Here we have 10 films with (10-10) faces, and we want the one whose work function is 4.0 eV, give or take 0.1 eV. The work function of each candidate gets calculated with LDA in Quantum ESPRESSO, one after the other.

Earlier calculations have the mean nearest-neighbour distance for all the candidates, listed below.

| candidate | crystal structure | film | mean nearest-neighbour distance (Å) |
|---|---|---|---|
| AlCo2Pb2(10-10) | P-3m1 | 3.5 Å | 2.4301 |
| TiMoN2(10-10) | P-3m1 | 12.2 Å | 2.0707 |
| ZrTiN2(10-10) | R-3m | 3.6 Å | 2.0317 |
| Al2Fe4Ni3(10-10) | – | 10 Å, Al at the surface | 2.3493 |
| RbC8(10-10) | P6/mmm | 17.1 Å | 1.5889 |
| TaMoN2(10-10) | P-3m1 | 4.9 Å | 2.0936 |
| Fe2Ni(10-10) | CdI2 type | 16.8 Å | 2.3291 |
| NbSiC2(10-10) | P6_3mc | 5.5 Å | 1.8985 |
| Sc2VN3(10-10) | P-3m1 | 10.5 Å | 2.0306 |
| ZrN(10-10) | NiAs type | 8.2 Å | 2.2096 |

Because earlier results for films with (10-10) faces show a larger mean nearest-neighbour distance mostly paired with a larger work function, the mean nearest-neighbour distance guides which candidate to try. Starting with TaMoN2(10-10), we get a work function of 4.9 eV. The result exceeds the target, and the search turns to a smaller mean nearest-neighbour distance. The choice is NbSiC2(10-10), at 1.8985 Å, which yields 4.2 eV. The value is too high. A crystal with a smaller mean nearest-neighbour distance is taken next, RbC8(10-10) (1.5889 Å), and gives 3.3 eV. So this is where the search ends up after three runs. From the results so far and the rule we used to steer it, the crystal we want should have a mean nearest-neighbour distance between 1.5889 Å and 1.8985 Å, with 4.0 eV as the goal. None of the candidates we haven't tried yet falls inside that range. The closest result was for NbSiC2(10-10), at 4.2 eV.